Sought is the biaxial strain in its plane at which PbI2 (single layer) has a film height of 3.70 Å (within 0.01 Å). Calculations with PBEsol in VASP 6.6.1 are used for this. No settings other than -1, -0.5, 0, +0.5 and +1 % are accessible for the runs.

First, 0 % is tried. This gives 3.72 Å. Too high a value is found, but one run does not show the direction. A second run at -0.5 % gives 3.75 Å. A straight line through the last two runs reaches the target at about +0.33 %. The nearest available setting, +0.5 %, gives 3.70 Å. Since the tolerance is satisfied, the search stops at this point, after three runs.